Searching over the strain along the line at right angles to a shortest lattice vector under uniaxial stress for a chosen mean nearest-neighbour distance of GeBiSbTe4 (single layer)

Here the goal is a mean nearest-neighbour distance of 3.010 Å for GeBiSbTe4 (single layer), within 0.001 Å, and the setting to vary is strain along the line at right angles to a shortest lattice vector under uniaxial stress. All runs use PBE in GPAW. Settings other than 0, +1, +2 and +4 % could not be run, so only those values are covered.

A first run at +2 % yields 3.014 Å. Given that stretching a crystal usually moves its atoms apart and that the result is too high, 0 % is next. That run returned 3.005 Å. Based on a straight line through the previous two runs, about +1.1 % should do it. Running at +1 %, the nearest option, gives 3.010 Å. With that, the target is met within tolerance and no further runs are needed.

All runs in one place, in the order they were done:

| strain (%) | mean nearest-neighbour distance (Å) |
|---|---|
| 2 | 3.014 |
| 0 | 3.005 |
| 1 | 3.010 |